## CdCoCl4 (C2/m): adjusting biaxial strain in the (100) plane to reach a set density

This search aimed to find the biaxial strain in the (100) plane that brings the density of CdCoCl4 (C2/m) to 3.92 g/cm³, within 0.01 g/cm³. All runs used rev-vdW-DF2 in VASP. Only the settings -1.2, 0, +1.2 and +2.4 % were available for the runs.

Starting at 0 %, we obtained 3.86 g/cm³.

Because stretching a crystal usually lowers its density and the last result was too low, the next setting followed directly: -1.2 %. Its run gave 3.91 g/cm³.

This was within the tolerance, so the search ended after two runs.